Selecting among crystals that contain germanium by band gap

The search asks which of 14 crystals that contain germanium has a band gap of 1.583 eV, within 0.080 eV. The band gap is calculated with PBEsol+D3(BJ) in GPAW 26.7.0, one candidate at a time. The geometries come from an earlier relaxation with PBEsol and were kept as they were for the present calculations. The following table lists the candidates together with their mean atomic masses, which were available beforehand.

| candidate | structure | mean atomic mass (u) |
|---|---|---|
| In2Ge2O7 | C2/m | 44.26 |
| Ge3SnO8 | P2 | 38.72 |
| Cs2GeSnCl6 | P4/mmm | 66.99 |
| Ge2SiN4 | R3m | 32.77 |
| Ge3N4 | P6_3/m | 39.13 |
| BaGeO3 | cubic perovskite | 51.59 |
| MgGeSeC | R3m | 46.98 |
| HgGeSb2 | R3m | 129.19 |
| Ge6Se7S5 | P1 | 63.83 |
| Mg2SiGeN4 | Pc | 25.67 |
| GaCu6Ge | Pmm2 | 65.45 |
| Ge3SnSe8 | C2 | 80.70 |
| SiGeSnSe6 | P2 | 77.03 |
| In2Ge2O7 | Fd-3m | 44.26 |

Earlier results for crystals that contain germanium show that those with a higher mean atomic mass mostly have a smaller band gap, and this guided the choice of candidates.

The first candidate is MgGeSeC, which gives 0.000 eV.

That result is too low, so the next candidate is a crystal with a lower mean atomic mass: Mg2SiGeN4, whose mean atomic mass is 25.67 u. It gives 3.421 eV.

The last two results, joined by a straight line, point to a mean atomic mass of about 37.12 u. Since Ge3SnO8 comes nearest among those left, with 38.72 u, it is calculated next and gives 1.604 eV.

With this the search ended, since this crystal meets the target of 1.583 eV, after three runs in total.